Screening crystals of space group F-43m by density of states near the Fermi level

I searched 10 crystals of space group F-43m for a density of states near the Fermi level of 0.15 states/eV per atom, allowing 0.03 states/eV per atom. The calculations were made with WC in GPAW, one candidate after another. As a starting point, here are the mean nearest-neighbour distances of the candidates from earlier calculations.

```json
[
  {"candidate": "NiCu2Ag", "mean nearest-neighbour distance (Å)": 2.5385},
  {"candidate": "TiCu4Ag", "mean nearest-neighbour distance (Å)": 2.5427},
  {"candidate": "TiCu4Ir", "mean nearest-neighbour distance (Å)": 2.4974},
  {"candidate": "TiCu4Pt", "mean nearest-neighbour distance (Å)": 2.5117},
  {"candidate": "HfTlIrRu", "mean nearest-neighbour distance (Å)": 2.7983},
  {"candidate": "TiCu4Ru", "mean nearest-neighbour distance (Å)": 2.4988},
  {"candidate": "HfInIrRu", "mean nearest-neighbour distance (Å)": 2.7757},
  {"candidate": "InNiCu2", "mean nearest-neighbour distance (Å)": 2.5842},
  {"candidate": "NiCu2Sn", "mean nearest-neighbour distance (Å)": 2.5908},
  {"candidate": "AlNiCu2", "mean nearest-neighbour distance (Å)": 2.4778}
]
```

For crystals of space group F-43m, earlier results indicate that the density of states near the Fermi level is mostly lower where the mean nearest-neighbour distance is larger. The choice of candidates followed this. I began with TiCu4Ir, whose density of states near the Fermi level came out as 0.80 states/eV per atom. Since this exceeds the target, I turned to a crystal with a larger mean nearest-neighbour distance, namely HfInIrRu (2.7757 Å), and obtained 0.13 states/eV per atom. This is the crystal I was looking for, so the search ends here.